We looked for a crystal with a formation energy of -1.53 eV/atom, give or take 0.10 eV/atom, among 12 crystals that contain titanium. Candidates were calculated one by one with WC in SIESTA. The mean nearest-neighbour distance of every candidate is already known from earlier calculations:

```
candidate      structure  mean nearest-neighbour distance (Å)
ZrTiMoSi6             P2                                 2.56
ZrTiS4              Cmmm                                 2.43
Sr4HfTiNb2O12     I4/mmm                                 2.15
Ti2Al2Ni2CuRu       P4mm                                 2.55
HfTi3Si2Ge2         Pmm2                                 2.63
BaSrTiVO6           Pmmm                                 2.10
TiVGe2              Pmm2                                 2.64
ZrTiPb2O6         P4/mmm                                 2.14
Ba3HfTi2O9         P-3m1                                 2.16
BaSrTi2O6             Cm                                 2.07
Sr3ZrTi2O9         P-3m1                                 2.12
Zr2TiNbO8            I-4                                 1.95
```

Earlier results for crystals that contain titanium show that those with a larger mean nearest-neighbour distance mostly have a higher formation energy. This helps decide which candidate to try next.

We start with Ba3HfTi2O9, which gives -3.53 eV/atom.

The result is below the target, so the next candidate should have a larger mean nearest-neighbour distance. Ti2Al2Ni2CuRu, with 2.55 Å, comes out at -0.52 eV/atom.

Going by a linear estimate through the last two results, the target needs a mean nearest-neighbour distance of about 2.42 Å. Next is ZrTiS4, closest at 2.43 Å, which gives -1.49 eV/atom.

That fits, so the search stops with this crystal.